We search 12 crystals that contain gallium for one with a band gap of 3.64 eV, within 0.08 eV. Each candidate is calculated in turn with WC in SIESTA. The crystal structures were relaxed beforehand with PBE. Below, each candidate is shown with its mean atomic mass, which is known beforehand.

```
candidate   structure  mean atomic mass (u)
Ga2InSbAs2       P3m1                 87.64
Ba2VGaO6         Pmm2                 49.13
Sc4GaInN6        Pmmm                 37.37
AlGaO3            R-3                 28.94
Ga4Mo            Immm                 74.97
AlGaS3             Cc                 38.58
AlGaIn2O6          R3                 42.23
GaBP2            P3m1                 35.62
ZrGa3          I4/mmm                 75.10
ScGaCu2O4       P-3m1                 38.22
Al2Ga3P5        I-4m2                 41.80
Nb3Ga           Pm-3n                 87.11
```

For crystals that contain gallium, earlier results suggest that as the mean atomic mass rises, the band gap tends to fall. That helps in choosing which candidate to try. First we calculate Sc4GaInN6 and obtain 0.93 eV. Too low, so we pick a lower mean atomic mass. For AlGaO3, with 28.94 u, we get 3.63 eV. So this is the crystal that matches the target of 3.64 eV, and the search ends.